The question is which thickness of a film with (11-20) faces brings the band gap of LiGaS2 (P3m1) to 1.397 eV, within 0.090 eV. Each run uses PBEsol in GPAW. Runs can be made at 3.8, 7.6, 11.4 and 15.2 Å and at no other settings.

At 3.8 Å, the result is 3.155 eV. The first run used the extreme setting and gave a value that is too high, so only settings on one side remain. The next is 7.6 Å, which gives 1.987 eV. Not far enough yet. Continuing to 11.4 Å gives 1.585 eV. The last step went the right way but not far enough. At 15.2 Å, further on, the result is 1.348 eV. This is within tolerance of the target, 1.397 eV, and the search ends after four runs.